For Y2ScInN4 (R-3m), the band gap is to be brought to 0.81 eV, within 0.01 eV, by varying the biaxial strain in the (10-10) plane. Calculations with PBE in FLEUR MaX-R8.1 supply the values. Calculations are available only at 0, +1, +2 and +3 %.

At 0 %, the starting point, the result is 0.85 eV. A value too high at the extreme setting leaves settings on one side only. Of these, +1 % comes next. Its result is 0.81 eV. The search ends here, after two runs. The result is within the tolerance.